Tuning the change in volume per atom of MgSe (rock salt) by pressure

This search varies the pressure for MgSe (rock salt). The target is a change in volume per atom of -7.6 %, give or take 0.3 %. The calculations use PBEsol in ABINIT. The settings available for runs are 1.5, 3, 4.5 and 6 GPa, and no others.

At 4.5 GPa, the first run yields -5.9 %.
The value is too high. With one point the direction is unclear. At 6 GPa, the second run gives -7.6 %.
The tolerance is met, so the search ends. It took two runs in total.